Search for a chosen density among crystals of space group C2/m

Calculations with PBE in the unnamed plane-wave code search 12 crystals of space group C2/m for a density of 10.814 g/cm³, within 0.300 g/cm³. One candidate is calculated at a time. Each candidate's mean atomic mass is known beforehand, as listed below.

| candidate | mean atomic mass (u) |
|---|---|
| Ru4B | 83 |
| MoTe2 | 117 |
| Ta2H3 | 73 |
| P | 31 |
| Cu | 64 |
| SiB2 | 17 |
| Tl | 204 |
| Al4B3Sb | 33 |
| Zn3H | 49 |
| Si4Se3 | 50 |
| Sb2Te4O | 110 |
| MnBi4Se7 | 120 |

Earlier results for crystals of space group C2/m show that those with a higher mean atomic mass mostly have a higher density. This trend guided the choice of candidates. The first candidate is Cu. Its density is 8.786 g/cm³. This falls short of the target. Sb2Te4O is chosen next, since its mean atomic mass of 110 u is higher. The result is 4.875 g/cm³. The result for Sb2Te4O moved away from the target. This goes against the rule of thumb. The mean atomic mass is not all that counts. The search continues. As the last result was too low, the search moved to a higher mean atomic mass and took Tl (204 u), giving 10.873 g/cm³. This is the crystal that was looked for. No further crystals were checked.